# Sr2BrN (R-3m): band gap against share of Sr replaced by Ba

For Sr2BrN (R-3m), the band gap depends on the share of Sr replaced by Ba. This search finds the share of Sr replaced by Ba that gives a band gap of 1.4 eV, within 0.1 eV. The calculations are done with LDA in ABINIT. Before these calculations, the structures had been relaxed with PBEsol. Runs are possible only at the following settings: 0, 25, 50, 75 and 100 %.

At 75 %, the first run gives 1.0 eV. This value is too low. A single run does not show which direction raises it. A second run is therefore made at 100 %. It gives 0.9 eV. The direction was wrong. A run at 50 %, on the opposite side, follows. The result is 1.1 eV. The value approached the target but did not reach it. The setting is moved further, to 25 %. There the value is 1.5 eV. This meets the tolerance. The workflow ends the search. Interpolation gives about 31.3 % as the setting for exactly 1.4 eV.